Which biaxial strain in the (001) plane gives GaRu (CsCl type) a Fermi velocity of 5.245 ×10⁵ m/s, within 0.006 ×10⁵ m/s? Runs with SCAN in VASP are carried out until this is settled. The setup permits calculations at -1.5, -0.75, 0, +0.75 and +1.5 %, and no other values can be chosen.

At −0.75 %, the calculation yields 5.281 ×10⁵ m/s.

The result exceeds the target. With only one run, the direction is not yet known, so 0 % is tried next, giving 5.241 ×10⁵ m/s. With this value the target of 5.245 ×10⁵ m/s is met within the tolerance, and the search is finished.